## Finding the share of Cd replaced by Mg at which CdO (wurtzite) reaches a set lattice parameter a

For CdO (wurtzite), the share of Cd replaced by Mg is sought that brings the lattice parameter a to 3.3894 Å, within 0.0200 Å, using PBEsol calculations in VASP 6.6.1. No setting other than 0, 25, 50, 75 and 100 % can be run.

A first calculation at 100 % returns 3.3010 Å.

Starting from an end of the range gave a value that was too low. All remaining settings lie on one side, and 75 % is next. The result is 3.3361 Å.

The step helped but did not reach the target. A run further on, at 25 %, yields 3.5080 Å.

A straight line through the two latest results meets the target near 59 %, so the next run uses 50 % and gives 3.3975 Å.

This is within the tolerance, so the search ends.